At which strain along [1-100] under uniaxial stress does the volume per atom of AlGa2BAs4 (P3m1) come to 20.859 Å³, within 0.030 Å³? This question is addressed by PBE calculations performed with VASP 6.6.1. The search is restricted to the discrete settings -4.5, -3, -1.5 and 0 %.

The search begins at -4.5 %, where the value is 20.694 Å³. The present value is too low. Because stretching a crystal usually gives it more volume, the appropriate next setting is -1.5 %, and this yields 21.052 Å³.

A linear estimate based on the last two runs places the target near -3.1 %. The closest setting available is -3 %, which yields 20.873 Å³. This value meets the target within the tolerance, and no further calculations are required.

All calculations are summarised in the following table, in chronological order.

| strain (%) | volume per atom (Å³) |
|---|---|
| -4.5 | 20.694 |
| -1.5 | 21.052 |
| -3 | 20.873 |